## Finding a target mean nearest-neighbour distance among crystals of space group P6_3/mmc that contain oxygen

Using r2SCAN in VASP, we calculate the mean nearest-neighbour distance of 15 crystals of space group P6_3/mmc that contain oxygen one by one until one reaches 1.870 Å, within 0.020 Å. The mean atomic mass of each candidate is already known and is listed in the table below.

| candidate | mean atomic mass (u) |
|---|---|
| NaO | 19.5 |
| Mg2In2O5 | 39.8 |
| Ba3Ta2SnO9 | 69.1 |
| NaNbO2 | 37.0 |
| AlAgO2 | 41.7 |
| ScAlCd4O7 | 48.7 |
| GaAuO2 | 74.7 |
| LiAlO2 | 16.5 |
| Na2CO3 | 17.7 |
| Zn4AlGaO7 | 36.2 |
| LiTaO2 | 55.0 |
| LiGaO2 | 27.2 |
| YScO3 | 36.4 |
| AlCuO2 | 30.6 |
| LiInO2 | 38.4 |

Earlier data on crystals of space group P6_3/mmc that contain oxygen show a tendency that helps here. Those with a higher mean atomic mass mostly also have a larger mean nearest-neighbour distance, and the next candidate is chosen accordingly.

1. The search starts with LiTaO2, which gives 2.114 Å.
2. Since the result lies above the target, we turn to a crystal with a lower mean atomic mass. This is AlCuO2, at 30.6 u, and it gives 1.875 Å.

This is close enough to 1.870 Å, so this crystal is the answer to the search.